Among 11 point defects in crystals that contain silicon, a maximum gap near the Fermi level of 6.0 eV (tolerance 0.1 eV) is sought. Each candidate is calculated in turn with PBEsol using Quantum ESPRESSO.

Earlier calculations give the distance to the site's neighbours of each candidate:

```
candidate	crystal structure	defect	mean distance to neighbours (Å)
SiGeN2O	Cm	P-doped, cell of 30 atoms	2.215
TiSiO4	F-43m	6.25% F	1.849
SiSn3O8	Cmmm	N-doped, cell of 24 atoms	2.016
Si4GeC5	P3m1	Al-doped, cell of 40 atoms	1.971
Si2GeN4	Imma	12.5% C	1.940
Ba2SiTe4	P2_1/m	Sr-doped, cell of 28 atoms	3.430
TiSi2C3	P3m1	Zr-doped, cell of 48 atoms	2.104
Si5Ge3	P-43m	Ga-doped, cell of 32 atoms	2.413
Rb2SiF6	Fm-3m	H-doped, cell of 36 atoms	1.539
SiO2	P4_2/mnm	F-doped, cell of 24 atoms	1.967
LaTaSi2O8	I-4m2	25% Sb	1.983
```

Among point defects in crystals that contain silicon, a larger distance to the site's neighbours mostly goes with a smaller maximum gap near the Fermi level, according to earlier results. The search uses this. Run 1 is TiSiO4 with 6.25% F. Its maximum gap near the Fermi level is 4.0 eV. Since the value is below the target, a candidate with a smaller distance to the site's neighbours follows: H-doped Rb2SiF6, at 1.539 Å. Result: 6.0 eV. This crystal meets the criterion, so no further candidates are checked.